Which of 11 crystals of three elements has a density of 4.876 g/cm³, within 0.400 g/cm³? We calculate the density for one candidate at a time, with r2SCAN in VASP 6.6.1.

For all candidates the mean atomic mass is known in advance. Here it is:

```
candidate,structure,mean atomic mass (u)
Hf5TiN6,C2/m,85.36
WMoN,I-4m2,97.93
CdTiO3,R3c,41.65
TiSeS,C2,52.97
Cd4Te3Se,Pmm2,113.93
Ga4N3F3,Cm,37.79
Sc5AlN6,R32,27.98
Ta3W4Mo,Pm,171.77
MgAs2P2,P2_1/c,47.22
GaSbAs2,P-4m2,85.33
NbAlO4,C2/m,30.65
```

Earlier results for crystals of three elements show that those with a higher mean atomic mass mostly have a higher density. We use this to guide the choice.

1. We start with Ta3W4Mo. The result is 16.814 g/cm³.
2. Above the target. Next comes TiSeS, with a lower mean atomic mass of 52.97 u. It gives 3.189 g/cm³.
3. This is too low. So we pick a crystal with a higher mean atomic mass: GaSbAs2, with 85.33 u. It gives 5.088 g/cm³.

That matches the target of 4.876 g/cm³, and we stop here after three runs.